This section determines the pressure at which MgS (P6_3mc) has a minimum direct gap of 4.30 eV, to within 0.02 eV, using r2SCAN calculations in VASP 6.6.1. Before these calculations, I relaxed the crystal structures with PBEsol. I could run the calculations only at the following settings: 0, 1.5, 3, 4.5 and 6 GPa.

At 0 GPa, the first calculation yielded 4.16 eV.

Since the first result, taken at the outermost setting, was too low, only one direction was left to explore. The next run used 3 GPa and returned 4.41 eV.

From a straight line through the previous two runs, I estimated about 1.7 GPa. The nearest setting available was 1.5 GPa, where the value came out as 4.29 eV.

Since this value lies within the tolerance, no further runs were needed, and the search took three runs in total.